The task is to locate the pressure for which the density of GeBi2Te2S2 (I-4m2) equals 7.557 g/cm³, with a tolerance of 0.050 g/cm³. All runs use PBEsol in GPAW. Because the runs were restricted to 0, 2, 4, 6 and 8 GPa, intermediate settings are not considered here.

The first run, at 0 GPa, gives 7.086 g/cm³. Given that pressure raises the density, and that the present value is too low, the setting 2 GPa follows. Its result is 7.351 g/cm³. From a straight line through the latest two points, the target is expected at about 3.6 GPa. The next run therefore uses 4 GPa, the closest available setting, and yields 7.587 g/cm³. The result is close enough to the target value of 7.557 g/cm³, so the search ends after three runs.